Task: among 11 crystals that contain cadmium, find one with a band gap of 0.964 eV, within 0.100 eV. Each candidate is calculated separately with r2SCAN in VASP 6.6.1. Before starting, look at the mean nearest-neighbour distance of the candidates, which earlier calculations provide:

| candidate | structure | mean nearest-neighbour distance (Å) |
|---|---|---|
| CdHgSn2Se2 | Pccm | 2.8471 |
| Cd3Ag2Sn | C2/m | 2.9885 |
| Cd4HgTe5 | Imm2 | 2.8399 |
| Zn2Cd4Se3S3 | P-3m1 | 2.7092 |
| CdSiGeSnO7 | P1 | 1.7570 |
| MgCdS2 | P4/mmm | 2.6740 |
| Hf2Cd | I4/mmm | 3.0582 |
| HfCd3 | I4/mmm | 3.0123 |
| Cd6Te3Se2S | Cm | 2.6709 |
| K3MgCd2F9 | P-3m1 | 2.2492 |
| GaIn3Cd2S8 | C2 | 2.3971 |

For crystals that contain cadmium, the mean nearest-neighbour distance and the band gap mostly move in opposite directions in earlier results, with a larger mean nearest-neighbour distance going with a smaller band gap. The choice below follows this.

Starting with Zn2Cd4Se3S3, the result is 0.000 eV. Too low. A smaller mean nearest-neighbour distance is needed, so GaIn3Cd2S8 (2.3971 Å) is next, giving 1.404 eV. Too high. A larger mean nearest-neighbour distance is needed, so Cd6Te3Se2S (2.6709 Å) is next, giving 0.941 eV. That is within the tolerance, so this crystal is the answer, found after three runs.